To find a crystal among 8 crystals of space group P1 that contain phosphorus whose density equals 5.384 g/cm³ within 0.080 g/cm³, we calculated the density candidate by candidate using PBEsol in VASP. The known values of the mean atomic mass for the candidates are collected in the following table.

```json
[
  {"candidate": "Zn2Pb2SbAsP2", "mean atomic mass (u)": 100.47},
  {"candidate": "Al4GaAs2P3", "mean atomic mass (u)": 42.04},
  {"candidate": "Al3GaIn8P12", "mean atomic mass (u)": 60.04},
  {"candidate": "Ga12BiSb2As3P6", "mean atomic mass (u)": 70.82},
  {"candidate": "B3P2C6N", "mean atomic mass (u)": 15.04},
  {"candidate": "Al12BiSb2As3P6", "mean atomic mass (u)": 49.45},
  {"candidate": "AlGa3InBP6", "mean atomic mass (u)": 45.64},
  {"candidate": "AlGa4InAs3P3", "mean atomic mass (u)": 61.53}
]
```

Since earlier results for crystals of space group P1 that contain phosphorus show that a higher density is mostly found where the mean atomic mass is higher, the search was directed accordingly.

For the first candidate, B3P2C6N, we obtain a density of 3.368 g/cm³. As the value lies below the target, the search continued with Ga12BiSb2As3P6, which has a higher mean atomic mass of 70.82 u and gives 5.130 g/cm³. The value falls short of the target, and we therefore selected Zn2Pb2SbAsP2, whose mean atomic mass of 100.47 u is higher. Its calculation gives 6.364 g/cm³. The search does not yield a crystal with the desired properties. On the basis of the results already in hand and the rule that directed the choice of candidates, such a crystal would have a mean atomic mass from 70.82 u to 100.47 u, but none of the untried candidates lies in this range. The nearest approach to it came from Ga12BiSb2As3P6, with 5.130 g/cm³.